# A search of crystals that contain cadmium for a specified formation energy

Which of 12 crystals that contain cadmium has a formation energy of -1.353 eV/atom, within 0.040 eV/atom? We calculated the formation energy with optB88-vdW in SIESTA, one candidate at a time.

The following table gives the known mean atomic mass of each candidate.

| candidate | mean atomic mass (u) |
|---|---|
| CdSnTe2 (P4mm) | 122 |
| Mn2CdHgS4 (P3m1) | 69 |
| Cd2SeS (R-3m) | 84 |
| CdSnO2 (P4mm) | 66 |
| Cd2Pd (I4/mmm) | 110 |
| ZnCd3O4 (Pm-3m) | 58 |
| CdTe (wurtzite) | 120 |
| Zn2Cd3HgTe6 (P3m1) | 120 |
| Cd2Hg2TeS3 (P3m1) | 106 |
| CdCl2 (CdI2 type) | 61 |
| CdHgS2 (P3m1) | 94 |
| Cd3Se2S (I-4m2) | 88 |

The choice of candidates was guided by earlier results for crystals that contain cadmium, in which a higher mean atomic mass mostly goes with a higher formation energy.

For CdHgS2, the first candidate, the calculation yields -0.575 eV/atom. To lower the result, we selected a crystal with a lower mean atomic mass: ZnCd3O4, at 58 u. Its calculation yields -1.460 eV/atom. Fitting a straight line to the last two points, the target corresponds to a mean atomic mass near 62 u. CdCl2, at 61 u, is the nearest candidate left and yields -1.356 eV/atom. This crystal thus satisfies the target of -1.353 eV/atom within the tolerance and is the one sought.